From a set of 13 films that contain magnesium, a crystal with a surface energy of 1.37 J/m², within 0.08 J/m², is to be found by successive r2SCAN+D3(BJ) calculations with the unnamed code.

Below, the candidates are given with the mean nearest-neighbour distance known from earlier calculations.

| candidate | crystal structure | film | mean nearest-neighbour distance (Å) |
|---|---|---|---|
| MgZnO2(010) | C2/m | 7.5 Å | 2.0305 |
| Mg3N2(11-20) | R-3c | 8.1 Å | 2.0306 |
| MgGeN2(11-20) | P3m1 | 8.1 Å | 1.8492 |
| MgZnHgTe3(100) | Imm2 | 11.2 Å | 2.6946 |
| Li2Mg(100) | Cmcm | 4.9 Å | 3.0082 |
| Mg2V2O7(110) | C2/m | 15.1 Å | 1.7634 |
| Mg3RuC4(100) | Immm | 8.5 Å | 1.7904 |
| Mg2SnS3(10-10) | P-3m1 | 13.1 Å | 2.4897 |
| MgHgTe2(110) | I-42d | 6.8 Å | 2.7517 |
| MgZn2N2(10-11) | P-3m1 | 10.2 Å | 2.0424 |
| MgMoN2(11-20) | P6_3/mmc | 7.2 Å | 2.0018 |
| MgTiO3(11-20) | R3c | 10.1 Å | 1.8737 |
| MgZn2Te3(100) | Imm2 | 10.9 Å | 2.6289 |

Among films that contain magnesium, a lower surface energy has mostly been found together with a larger mean nearest-neighbour distance in earlier work. The selection is guided accordingly.

1. The search begins with Mg3RuC4(100), for which a surface energy of 1.61 J/m² is calculated.
2. A larger mean nearest-neighbour distance is sought next because the value is too high, and MgTiO3(11-20), with a mean nearest-neighbour distance of 1.8737 Å, gives 1.81 J/m².
3. For MgTiO3(11-20), the deviation from the target increases rather than decreases, which shows that the mean nearest-neighbour distance is not all that matters. The search proceeds. As the result is too high, MgZn2N2(10-11) is calculated next, its mean nearest-neighbour distance of 2.0424 Å being larger. It yields 1.39 J/m².

The target of 1.37 J/m² is thus met by this crystal, and no further candidates were examined.